### Setting the density of BaCaTi2O6 (P4/mmm) through the pressure

At what pressure does the density of BaCaTi2O6 (P4/mmm) reach 5.19 g/cm³, to within 0.02 g/cm³? This is answered with a series of PBE calculations in VASP. Runs are possible at 0, 4, 8 and 12 GPa and at no other setting.

The search begins with a run at 0 GPa. The result is 4.96 g/cm³. Because pressure raises the density and the current value is too low, the workflow selects 8 GPa as the next setting. It returns 5.18 g/cm³. As this falls within the tolerance, the search is complete after two runs.